The question is at which share of Nb replaced by Ta the density of NbC (rock salt) reaches 7.7 g/cm³, within 0.3 g/cm³. I answered it with calculations using PBEsol in GPAW. The available runs are at 0, 25, 50, 75 and 100 %, and computing at any other setting was not possible.

The first run, at 50 %, gives 11.3 g/cm³.

To see which way to go from a value that is too high, a second run at 25 % is needed. It gives 9.6 g/cm³.

Since the change was in the right direction but too small, 0 % comes next, with 7.9 g/cm³.

With that, the target is met within tolerance and no further runs are needed.